This search uses PBE in CP2K to calculate the band gap of 11 crystals of three elements, one at a time, until one comes to 0.38 eV within 0.08 eV. Structure relaxation was done separately, with PBEsol, ahead of the calculations reported here.

The table below gives the known mean atomic mass of each candidate.

```
candidate,structure,mean atomic mass (u)
Zn2CdTe3,I-4m2,104.3
MgGeN2,P3m1,31.2
NiPtSi2,Pmc2_1,77.5
Al5Ga3N8,Pm,28.5
Mg3ZnO4,Pmm2,25.3
NbCo4Mo,F-43m,70.8
HfMo3N4,P-3m1,65.3
KAg3Se2,C2/m,86.8
LaPbB12,P4/mmm,34.0
Al4Sb3P,Amm2,63.0
LaCeCl6,P-6,61.5
```

Earlier results for crystals of three elements show that those with a higher mean atomic mass mostly have a smaller band gap, which helps guide the choice.

1. The search opens with NiPtSi2, and the result is 0.00 eV.
2. The result is below the target. Moving to a lower mean atomic mass, we try HfMo3N4 (65.3 u), which gives 0.00 eV.
3. Too low, so the next pick has a lower mean atomic mass. That is Al4Sb3P, at 63.0 u, and it comes out at 0.35 eV.

This is the crystal we were looking for, found after three runs.